What we want is the strain along [100] under uniaxial stress at which Mn2AlB2 (Cmmm) has a volume per atom of 9.156 Å³, give or take 0.007 Å³. To find it, we run PBE calculations in VASP. The runs available to us cover -2.4, -1.2, 0, +1.2 and +2.4 %, and nothing in between.

Starting with -2.4 %, the result is 9.009 Å³. Here is the reasoning. The value is too low, and stretching a crystal usually gives it more volume. Following that, we pick 0 % and get 9.064 Å³. Since the step was in the right direction but too small, +1.2 % is next, and it gives 9.108 Å³. Drawing a straight line through these two points, the target falls at roughly +2.5 %. We go to +2.4 %, the closest setting we can use, and get 9.157 Å³. Here the result is inside the tolerance, and the search is done after four runs.

Now lining up the runs in the order they were made gives the following table.

| strain (%) | volume per atom (Å³) |
|---|---|
| -2.4 | 9.009 |
| 0 | 9.064 |
| 1.2 | 9.108 |
| 2.4 | 9.157 |